Among 9 crystals that contain scandium, I looked for a band gap of 1.1 eV to within 0.1 eV, calculating one candidate at a time with PBE in VASP 6.6.1. Here is the mean atomic mass of each candidate, known in advance:

```
candidate      structure  mean atomic mass (u)
ScTaAl2Si2            C2                    56
ScAlGa2In4N8          C2                    49
ScAl3         Cu3Au type                    31
Sc3TaO7             Cmmm                    39
Lu2Sc6CN           Fm-3m                    65
Sc2Ag2Sn          P4/mbm                    85
Sc3GaIn2N6          C2/m                    43
ScAl2InO6         P2_1/c                    31
Sc2Al2BN5            R3m                    22
```

Earlier results for crystals that contain scandium show that those with a higher mean atomic mass mostly have a smaller band gap, and I used this to guide my choice.

I began with ScTaAl2Si2 and got 0.0 eV.

Since the value is too low, I chose Sc3TaO7, with a mean atomic mass of 39 u, which is lower. The result is 2.7 eV.

Drawing a straight line through the last two results, I expect the target near a mean atomic mass of 49 u. The closest candidate left is ScAlGa2In4N8, at 49 u, which gives 1.1 eV.

So this is the crystal the search was meant to find.